Target: a volume per atom of 12.03 Å³ (tolerance 0.01 Å³) for Zr6HfTiN8 (P2/m), adjusted through the strain along [010] under uniaxial stress. Method: SevenNet-l3i5, SevenNet 0.13.0. The computed settings are restricted to -3, -1.5, 0, +1.5 and +3 %.

The initial calculation at 0 % yields 11.90 Å³. It is known that stretching a crystal usually gives it more volume. As the value so far is too low, the next run used +3 % and yielded 12.04 Å³.

With this result inside the tolerance, the search is complete. It required two runs. Interpolation between the runs places exactly 12.03 Å³ at about +2.79 %.